Which of the crystals of three elements has the bulk modulus I was after

I searched 11 crystals of three elements for a bulk modulus of 72 GPa, with a tolerance of 7 GPa, calculating one candidate at a time with MACE-MPA-0 in MACE 0.3.16. Earlier calculations give the volume per atom of each candidate, listed in the table below.

\begin{tabular}{lrr}
\hline
candidate & structure & volume per atom (Å³) \\
\hline
V2MnCo & P4/mmm & 12.0 \\
ScSiO & R-3m & 14.9 \\
MgCu5O6 & Cm & 11.7 \\
MnFeB2 & Pmn2\_1 & 7.8 \\
NaMg14Ta & P-6m2 & 22.5 \\
LuTaO4 & I-4m2 & 14.5 \\
GaAlSb2 & Pmc2\_1 & 29.8 \\
Na3Li5Se4 & P-43m & 21.7 \\
SiSn3O8 & R-3 & 10.4 \\
BeNiCu2 & P4/mmm & 10.7 \\
SnSb2O6 & P-31m & 14.9 \\
\hline
\end{tabular}

I chose the next candidate using a trend from earlier results: for crystals of three elements, a larger volume per atom mostly means a lower bulk modulus.

First I calculated LuTaO4 and got 170 GPa.

This is too high, so a crystal with a larger volume per atom is next: NaMg14Ta, with 22.5 Å³. It gives 39 GPa.

A straight line through the last two results puts the target at a volume per atom of about 20.5 Å³. Of the candidates left, Na3Li5Se4 comes nearest with 21.7 Å³, and it gives 29 GPa.

That result for Na3Li5Se4 goes against the trend, so the volume per atom alone doesn't decide it. I continued from this point. To bring the value up, ScSiO is chosen for its smaller volume per atom (14.9 Å³). Result: 69 GPa.

This is the one, and the search ends here.